For HfSeS (P2/m), I searched for the biaxial strain in the (100) plane that gives a band gap of 1.16 eV within 0.01 eV, using G0W0@LDA in ABINIT 10.8.3. The input structures are PBE+D3(BJ)-relaxed. There are no runs outside 0, +0.75, +1.5 and +2.25 %, so intermediate settings cannot be checked.

The initial calculation at 0 % gives 0.94 eV. Too low at the extreme setting means the remaining settings are all on one side. The next run uses +1.5 % and returns 1.10 eV.

The last two runs, joined by a straight line, reach the target at roughly +2.06 %. At +2.25 %, the nearest possible setting, the result is 1.15 eV. That meets the target: +2.25 % gives 1.15 eV, after three runs.